### Identifying a crystal with a specified maximum zone-centre phonon frequency without LO shift among crystals of space group R-3m

We looked for a maximum zone-centre phonon frequency without LO shift of 120 cm⁻¹, within 20 cm⁻¹, among 11 crystals of space group R-3m. One candidate at a time was calculated with PBE in the unnamed plane-wave code.

The following table reports, for each candidate, the bulk modulus obtained in earlier calculations.

| candidate | bulk modulus (GPa) |
|---|---|
| Cs2BrCl | 11.20 |
| SiC | 190.99 |
| CdPbSe2 | 53.37 |
| Pb2SeS | 49.62 |
| Nb5C2N3 | 293.86 |
| LiBiTe2 | 30.07 |
| Zr3Ta2C5 | 261.79 |
| LuYSe2F2 | 68.20 |
| InAg3O2 | 42.13 |
| CoPtSi4 | 161.26 |
| NbSn3S8 | 35.37 |

Earlier results for crystals of space group R-3m show that those with a higher bulk modulus mostly have a higher maximum zone-centre phonon frequency without LO shift. This trend guides the choice of candidates.

We started with LiBiTe2, which gave 182 cm⁻¹. Since the value was above the target, we chose a crystal with a lower bulk modulus. The choice was Cs2BrCl, at 11.20 GPa, which gave 107 cm⁻¹. It is therefore the crystal that was looked for. The search required two runs.